The biaxial strain in the (100) plane is adjusted until the minimum direct gap of AlAgS2 (I-42d) lies within 0.005 eV of 2.043 eV. Each run uses BEEF-vdW as implemented in VASP. The available runs cover the settings -2, -1, 0, +1 and +2 %. No other setting can be run.

A first calculation is made at 0 %. It yields 2.098 eV. This value is too high. A single run does not show which way to go, so a second run is made at -2 %. It gives 2.145 eV. A linear estimate from the last two results points to about +2.3 %. The run at +2 %, the closest available setting, gives 2.045 eV. The target was 2.043 eV, and this result lies within the tolerance. The search therefore ends.